Of 10 crystals that contain bismuth, the one whose formation energy equals -1.342 eV/atom to within 0.100 eV/atom is to be identified. Calculations are done singly, with WC using SIESTA 5.4.2.

The mean atomic mass of each candidate, known beforehand, is given in the table below.

```json
[
  {"candidate": "LiHg2Bi", "structure": "Heusler", "mean atomic mass (u)": 154.28},
  {"candidate": "NaHf2BiO6", "structure": "P4/mmm", "mean atomic mass (u)": 68.49},
  {"candidate": "AlFeBi2O6", "structure": "R3", "mean atomic mass (u)": 59.68},
  {"candidate": "K2ZnCdBi2", "structure": "P-6m2", "mean atomic mass (u)": 112.32},
  {"candidate": "Si3Bi4", "structure": "P-43m", "mean atomic mass (u)": 131.45},
  {"candidate": "GaBi3O6", "structure": "R3", "mean atomic mass (u)": 79.27},
  {"candidate": "GaIn3Bi4", "structure": "P-43m", "mean atomic mass (u)": 156.26},
  {"candidate": "Zn2SiSnBi4", "structure": "I-4", "mean atomic mass (u)": 139.18},
  {"candidate": "SnBiF", "structure": "P-6m2", "mean atomic mass (u)": 115.56},
  {"candidate": "Sr2NbBiO6", "structure": "P4/mmm", "mean atomic mass (u)": 57.31}
]
```

Earlier results for crystals that contain bismuth show that those with a higher mean atomic mass mostly have a higher formation energy. This trend guides the choice of candidates here. First, LiHg2Bi was calculated, giving -0.191 eV/atom. As the value is too high, the search moved to a lower mean atomic mass, choosing SnBiF (115.56 u). The calculation gave -0.824 eV/atom. A linear estimate from the last two results placed the target at a mean atomic mass of about 83.87 u. The nearest candidate left was GaBi3O6 (79.27 u), which gave -1.300 eV/atom. This identifies the crystal in question, and no further candidates were examined.